Calculations with PBE, performed in VASP for one candidate at a time, are used to find which of 13 films with (001) faces that contain titanium has a density of states near the Fermi level of 2.12 states/eV per atom to within 0.05 states/eV per atom.

Earlier calculations provide the mean nearest-neighbour distance for every candidate, as given in the following table.

| candidate | crystal structure | film | mean nearest-neighbour distance (Å) |
|---|---|---|---|
| TiCu2W(001) | – | 12 Å, W at the surface | 2.60 |
| TiNbN2(001) | I4_1/amd | 6.5 Å | 2.09 |
| HfTiSi4(001) | – | 9 Å, Hf at the surface | 2.58 |
| TiVSi4(001) | P2/c | 8.1 Å | 2.47 |
| TiCu(001) | – | 12 Å, Ti at the surface | 2.59 |
| Ti3Al2Cu(001) | P2/m | 20.4 Å | 2.69 |
| TiNbMo2(001) | – | 10 Å, Nb at the surface | 2.62 |
| Ti(001) | fcc | 12.3 Å | 2.82 |
| TiTa2Si6(001) | C222 | 6.6 Å | 2.58 |
| TiNiSi(001) | Pnma | 3.5 Å | 2.34 |
| TiTa2Si4Ge2(001) | C222 | 20.1 Å | 2.60 |
| Ti2Ag(001) | I4/mmm | 12.1 Å | 2.86 |
| TiB(001) | Pnma | 6.8 Å | 2.01 |

In earlier results for films with (001) faces that contain titanium, the crystals with a larger mean nearest-neighbour distance mostly also have a higher density of states near the Fermi level. The search makes use of this.

1. For TiCu2W(001), the first candidate, the density of states near the Fermi level comes out as 0.92 states/eV per atom.
2. As the result falls short of the target, the next candidate should have a larger mean nearest-neighbour distance. Ti(001), at 2.82 Å, is chosen and yields 2.13 states/eV per atom.

This crystal therefore meets the target of 2.12 states/eV per atom, and the search concludes after two runs.